## Selecting from films that contain tin a crystal with a required surface energy

Which of 11 films that contain tin has a surface energy of 0.677 J/m², within 0.070 J/m²? To find out, the surface energy was calculated for one candidate after another with PET-OMat-S in UPET 0.3.1. Earlier calculations give the mean nearest-neighbour distance for every candidate, as shown in the following table.

\begin{tabular}{lrrr}
\hline
candidate & crystal structure & film & mean nearest-neighbour distance (Å) \\
\hline
CdSnTe3(11-20) & R3m & 8.8 Å & 2.867 \\
NbSn2(010) & Fddd & 7.4 Å & 2.856 \\
Si3SnC4(11-20) & P3m1 & 8.1 Å & 1.876 \\
GeSn(10-10) & NiAs type & 7.1 Å & 2.902 \\
SiSnC2(110) & I-42d & 5.0 Å & 1.844 \\
CuPdSn2(010) & Pnnm & 14.1 Å & 2.657 \\
CuSn(10-10) & NiAs type & 7.3 Å & 2.568 \\
SnPbSe2(11-20) & R-3m & 8.5 Å & 2.821 \\
SnGeSiC(11-20) & P3m1 & 7.4 Å & 2.059 \\
Mn2WSn(110) & Heusler & 8.6 Å & 2.557 \\
PbSnS2(100) & C2/m & 20.6 Å & 2.717 \\
\hline
\end{tabular}

In earlier results for films that contain tin, the mean nearest-neighbour distance and the surface energy mostly move in opposite directions, with a larger mean nearest-neighbour distance going with a lower surface energy, and this guided the choice. I began with CdSnTe3(11-20), which gives -0.012 J/m². The result falls short of the target, so Mn2WSn(110) was chosen for its smaller mean nearest-neighbour distance (2.557 Å). It gives 1.664 J/m². Based on a straight line through the last two results, the mean nearest-neighbour distance needed is about 2.740 Å. The closest remaining candidate is PbSnS2(100) (2.717 Å), giving 0.214 J/m². The last two results give a linear estimate of about 2.666 Å for the mean nearest-neighbour distance. Among those left, CuPdSn2(010) comes nearest at 2.657 Å, and its result is 0.693 J/m². Since this is within the tolerance, the search ended here with the crystal that was being looked for, having needed four runs.